**Finding the pressure that gives NbN (rock salt) a chosen lattice parameter a**

We want to find the pressure at which NbN (rock salt) has a lattice parameter a of 4.3626 Å, give or take 0.0010 Å. To do so, we run calculations with PBEsol in Quantum ESPRESSO. The calculations can only be carried out at a fixed set of settings, namely 0, 1.5, 3 and 4.5 GPa.

At 0 GPa, the starting point, the result is 4.3784 Å. It is known that pressure usually shortens the lattice parameters. Because the result obtained so far is too high, the next run uses 3 GPa, and it yields 4.3656 Å.

The result has moved toward the target but has not reached it, so we continue to 4.5 GPa and get 4.3593 Å. Here the search comes up empty. The results for 3 GPa and 4.5 GPa lie on either side of 4.3626 Å, and there is no setting between them to try. Neither is within the tolerance, though 3 GPa is the closer one, with 4.3656 Å. Joining the two results with a straight line gives an estimate of about 3.7 GPa.